Screening point defects in crystals that contain cadmium for a target change in volume per atom

Which of 13 point defects in crystals that contain cadmium has a change in volume per atom of 1.8 %, within 0.1 %? We calculate the change in volume per atom with HSE06 in the unnamed plane-wave code, one candidate at a time. The table below gives the distance to the site's neighbours for each candidate, taken from earlier calculations.

\begin{tabular}{lrrr}
\hline
candidate & crystal structure & defect & mean distance to neighbours (Å) \\
\hline
CdTe & wurtzite & S-doped, cell of 36 atoms & 2.6048 \\
Zn3Cd2Se4S & R3m & Ga-doped, cell of 40 atoms & 2.4302 \\
Mg2CdSeS2 & Cmc2\_1 & Be-doped, cell of 36 atoms & 2.2061 \\
BeCdGe2P4 & I-4 & Hg-doped, cell of 40 atoms & 2.4958 \\
Cd2Sn2Sb3P & C2 & 25\% Bi & 2.9941 \\
CdHg2Se2S & Cmc2\_1 & Te-doped, cell of 36 atoms & 2.7826 \\
Mg2CdSe3 & Cc & 5.56\% As & 2.6503 \\
CdCu2GeS4 & Pmn2\_1 & Ga-doped, cell of 32 atoms & 2.3466 \\
CdAg2SiS4 & Pmn2\_1 & Ga-doped, cell of 32 atoms & 2.2760 \\
CdAg2SnSeS3 & Cm & Zn-doped, cell of 32 atoms & 2.4170 \\
BeCdGe2As4 & I-4 & Si-doped, cell of 40 atoms & 2.3937 \\
Zn4CdTe4Se & Imm2 & Ag-doped, cell of 50 atoms & 2.7158 \\
ZnCdSi2As4 & I-4 & Au-doped, cell of 64 atoms & 2.5395 \\
\hline
\end{tabular}

Among point defects in crystals that contain cadmium, a larger distance to the site's neighbours has mostly gone with a larger change in volume per atom in earlier results. This guides which candidate to try next. Starting with Ga-doped CdCu2GeS4, we obtain -0.6 %. The result is too low. Going to a larger distance to the site's neighbours leads us to Te-doped CdHg2Se2S (distance to the site's neighbours 2.7826 Å), with a result of 1.8 %. With this result inside the tolerance, the search stops here, after two runs.